12 crystals that contain arsenic are candidates. Target effective electron mass: 0.37 mₑ, within 0.01 mₑ. Each is calculated in turn with r2SCAN in the unnamed code. Structures were relaxed beforehand with PBEsol. Each candidate already has a calculated band gap, listed below.

| candidate | structure | band gap (eV) |
|---|---|---|
| Al3Ga5InSb3As6 | P31m | 0.509 |
| Al2In4As3P3 | Cm | 1.257 |
| Ga4InAs5 | R3m | 0.462 |
| Al2InAsP2 | P3m1 | 1.692 |
| Ba2PbAs2 | Cmc2_1 | 0.453 |
| In5As3P2 | R3m | 0.442 |
| Al2AsP | R3m | 1.720 |
| Ga5AsP4 | R3m | 1.618 |
| Al2Ga4AsP5 | Pmm2 | 1.747 |
| AlGa4SbAs4 | Cm | 0.833 |
| Ga3In2AsN4 | P1 | 0.603 |
| Zn4AsPH2O10 | P1 | 3.443 |

Earlier results for crystals that contain arsenic show that those with a larger band gap mostly have a larger effective electron mass. This guides the choice. The first candidate, Al2AsP, gives 0.32 mₑ. That is too low, so the next candidate has a larger band gap: Al2Ga4AsP5, with 1.747 eV. It gives 0.37 mₑ. This crystal lies within tolerance of the target, and the search is complete.